The aim is to find the pressure that brings the lattice parameter b of Ga3AlAs4 (Amm2) to 7.93 Å, within 0.01 Å. This is done by a sequence of calculations with GFN1-xTB in tblite. The settings open to calculation are restricted to 0, 2, 4, 6 and 8 GPa.

The search is begun at 0 GPa, where 8.09 Å is obtained. The value obtained so far is too high. Since pressure usually shortens the lattice parameters, the next run is made at 2 GPa, which gives 8.01 Å. From a straight line through the two most recent results, the target is expected at about 4.0 GPa. At 4 GPa, the closest setting available, 7.94 Å is obtained. Since this falls within the tolerance, the search is complete, three runs having been made.